At which biaxial strain in its plane does the film height of Pt3Te2SeS3 (single layer) reach 2.76 Å, within 0.01 Å? Calculations with PBE in CP2K answer this. We can run at -1, 0, +1 and +2 % and at no other setting.

A first calculation at 0 % yields 2.72 Å. This falls short of the target, but a single run cannot show the direction. At -1 %, the second run yields 2.76 Å. That matches 2.76 Å within tolerance, so the search stops here, after two runs.